This search seeks the biaxial strain in the (110) plane for which AlSb (zinc blende) has a strain normal to the plane of 0.93 %, with a tolerance of 0.09 %. Each run is a PET-OMAD-S calculation performed in UPET. Within this study, a crystal can be evaluated at -1.5, -0.75, +0.75 and +1.5 % only.

Starting at +1.5 %, one obtains -0.84 %. So far the value is too low. It is known that a crystal that is stretched in a plane usually gets thinner across it. The search therefore moves to -0.75 %, and the result is 0.42 %.

A linear estimate from the last two runs places the target near -1.66 %. The closest setting available is -1.5 %, which yields 0.92 %. With this result inside the tolerance, the search is complete after three runs.